# Finding the pressure that gives AlGaIn6N8 (Pm) a chosen density

We want the density of AlGaIn6N8 (Pm) to come to 6.60 g/cm³, give or take 0.03 g/cm³, by changing the pressure. Each run is a calculation with PBE in SIESTA. Only the following settings are available for runs: 0, 3, 6, 9 and 12 GPa.

The first run, at 12 GPa, gives 6.70 g/cm³. Here pressure raises the density. With the value so far too high, that places the next run at 9 GPa, and the result there is 6.58 g/cm³. This meets the target: at 9 GPa the value is 6.58 g/cm³, after two runs.